**Finding the biaxial strain in its plane at which CuSnO2 (single layer) reaches a chosen mean nearest-neighbour distance**

Using VASP and PBEsol, we look for the biaxial strain in its plane at which the calculated mean nearest-neighbour distance of CuSnO2 (single layer) equals 2.020 Å, allowing a deviation of 0.002 Å. The set of possible settings is fixed: runs can be made at -1.5, -0.75, 0, +0.75 and +1.5 %, but not at any other value.

At 0 %, where we start, the calculation gives 2.000 Å.

Since the value is too low and stretching a crystal usually moves its atoms apart, there is no need to test settings on the other side. The next run, at +1.5 %, produces 2.019 Å.

The result is within the accepted tolerance, so we can stop.